Among 11 crystals of three elements, is there one whose phonon-limited resistivity at 300 K comes to 11.80 μΩ cm, within 1.00 μΩ cm? The phonon-limited resistivity at 300 K of each candidate is worked out in turn, using PBEsol in the unnamed plane-wave code.

The Drude plasma energy of every candidate is known from earlier calculations and is listed here.

```
candidate          Drude plasma energy (eV)
YZrN2 (R-3m)                          6.207
HfNbSi2 (R-3m)                        4.093
Y3GaO (Pm-3m)                         4.060
SrAg2Ge2 (I4/mmm)                     5.486
Al2CuAg (Pmm2)                        6.109
PdIrO2 (R-3m)                         2.953
CaNi2Ge2 (I4/mmm)                     5.317
YNi2Si2 (I4/mmm)                      5.021
W2MoC3 (P-6m2)                        3.635
Ru2SiGe (Heusler)                     6.151
MgZr2Ti (P4/mmm)                      3.736
```

Looking at earlier results for crystals of three elements, a higher Drude plasma energy generally comes with a lower phonon-limited resistivity at 300 K. This trend, limited to crystals of three elements, shapes the search.

1. We start with MgZr2Ti, which gives 40.57 μΩ cm.
2. The last result is too high. Going to a higher Drude plasma energy means Al2CuAg, with 6.109 eV, and its result is 8.79 μΩ cm.
3. To bring the value up, the next choice has a lower Drude plasma energy: CaNi2Ge2, at 5.317 eV, giving 17.53 μΩ cm.
4. That is too high, so the next candidate should have a higher Drude plasma energy: SrAg2Ge2, with 5.486 eV. It gives 11.88 μΩ cm.

This crystal is the one the search set out to find.